Calculations with PBEsol in the unnamed plane-wave code are used to locate the biaxial strain in the (110) plane at which the minimum direct gap of Zr3HfO8 (I-42m) reaches 4.183 eV to within 0.006 eV. Runs are limited to -1.5, -0.75, 0, +0.75 and +1.5 %, and no intermediate settings are available.

At 0 %, the starting point, the result is 4.127 eV.
The value falls short of the target. Since one run alone does not indicate the direction, we try +1.5 % next and obtain 4.180 eV.
This lies within the tolerance, and the search is complete after two runs in total.